## Looking for a target ionisation energy among sheets that contain germanium

So we have 11 sheets that contain germanium to pick from. Target ionisation energy: 5.2 eV, tolerance 0.1 eV. Calculations are PBEsol in GPAW 26.7.0, one crystal at a time. Here is what earlier calculations give for the band gap of each candidate.

| candidate | band gap (eV) |
|---|---|
| Sc2Ge2S5 | 0.845 |
| GeSn2Se4S2 | 0.494 |
| GeBr2 | 2.218 |
| MgGeI4 | 2.412 |
| CdGeBr2Cl4 | 2.207 |
| GeSnSb4S8 | 0.408 |
| Ge2Bi2Te5 | 0.853 |
| GeSnSb4Te6Se2 | 0.496 |
| MgGeBr5Cl | 1.743 |
| CdGeCl6 | 2.658 |
| GeSnSb4Te2Se6 | 0.355 |

Earlier results for sheets that contain germanium show a pattern. Those with a larger band gap mostly have a higher ionisation energy. We use that to pick the next candidate.

Let's begin with MgGeI4. We get 5.8 eV. That's above the target. We go for a smaller band gap: MgGeBr5Cl, with 1.743 eV. Result: 7.1 eV. The result for MgGeBr5Cl moved away from the target. That goes against the rule of thumb. So the band gap isn't all that counts. We keep going. To bring the value down, the next candidate is GeSnSb4Te2Se6, whose band gap is smaller at 0.355 eV. The result is 5.2 eV. This crystal fits. The search ends here.